At what pressure does the mean nearest-neighbour distance of CdHgTeS (R3m) come to 2.6072 Å, to within 0.0010 Å? I looked for it with r2SCAN, run in the unnamed code. The runs are limited to 0, 0.5, 1 and 1.5 GPa.

At 0 GPa, the first result is 2.6231 Å. Right now the value is too high. Since pressure usually brings the atoms closer together, I moved to 0.5 GPa. The value there is 2.6147 Å. A straight line through the last two runs reaches the target at about 0.95 GPa. The nearest available setting is 1 GPa, which gives 2.6068 Å. This one is within the tolerance. The search is finished.